We look for the biaxial strain in the (110) plane that brings the in-plane stress of MgZnGa4O8 (F-43m) to 3.18 GPa (tolerance 0.70 GPa), calculating with SevenNet-l3i5 in SevenNet. The choice is limited to -2.4, -1.2, +1.2 and +2.4 %. Settings in between can't be run.

At -1.2 %, the result is -3.66 GPa.
The value so far is too low. Since more stretching needs more tensile stress, the next setting to try is +2.4 %. It gives 6.98 GPa.
A linear estimate from the last two points puts the target near +1.1 %. We run the closest available setting, +1.2 %, and get 3.56 GPa.
Good enough. The search is finished.